The task is to identify which of 9 crystals of three elements has a density within 0.100 g/cm³ of 5.810 g/cm³, calculating the density with PBE+D3(BJ) in SIESTA 5.4.2 for one candidate at a time.

The mean atomic mass of each candidate is known in advance:

| candidate | structure | mean atomic mass (u) |
|---|---|---|
| AlGa3Sb4 | Amm2 | 90.40 |
| NaMgAs | P4/nmm | 40.74 |
| CaMg2Bi2 | P-3m1 | 101.33 |
| Ca2BeF6 | Immm | 22.57 |
| Hg7Se6S | Imm2 | 136.43 |
| BPO4 | I-4 | 17.63 |
| Zn3CdO4 | Cm | 46.57 |
| CdSnO2 | Imma | 65.78 |
| GaInN2 | R3m | 53.14 |

Among crystals of three elements, a higher mean atomic mass has mostly gone with a higher density in earlier results, and the search uses this as a guide.

First, GaInN2 is calculated. Its density is 6.371 g/cm³.

That is too high, so a crystal with a lower mean atomic mass comes next: Zn3CdO4, with a mean atomic mass of 46.57 u. It gives 5.857 g/cm³.

The search therefore ends: this is the crystal sought.